Matching a set bulk modulus within crystals that contain gallium

Among 11 crystals that contain gallium, the search looks for a bulk modulus of 156.87 GPa, within 6.00 GPa. Each candidate receives its own calculation with PBEsol in the unnamed code. Each candidate already has a calculated mean nearest-neighbour distance from earlier work, listed here:

| candidate | structure | mean nearest-neighbour distance (Å) |
|---|---|---|
| ZnGa2Ni | P-3m1 | 2.411 |
| ZnGaIn3CdO8 | R3m | 2.062 |
| CaAl2Ga2 | P-3m1 | 2.682 |
| ScGaN2 | R-3m | 2.161 |
| YGa4N5 | C2/m | 2.065 |
| AlGa2In3P6 | P3m1 | 2.426 |
| ScGaN2 | P3m1 | 1.997 |
| Al2Ga4AsP5 | Pmm2 | 2.370 |
| GaCdBiTe | R3m | 2.727 |
| Al6GaBP8 | F-43m | 2.251 |
| Zr2GaSb3 | P-4m2 | 2.890 |

For crystals that contain gallium, earlier results link a larger mean nearest-neighbour distance to a lower bulk modulus in most cases. The choice of the next candidate follows this trend. A calculation for Al2Ga4AsP5, the first candidate, gives a bulk modulus of 82.94 GPa. That is too low, so the next candidate has a smaller mean nearest-neighbour distance: ZnGaIn3CdO8, with a mean nearest-neighbour distance of 2.062 Å. It gives 148.93 GPa. A straight line through the last two results puts the target at a mean nearest-neighbour distance of about 2.025 Å. Among the remaining candidates, ScGaN2 (P3m1) comes nearest (1.997 Å) and gives 159.89 GPa. The search ends here, after three runs, with this crystal as the answer.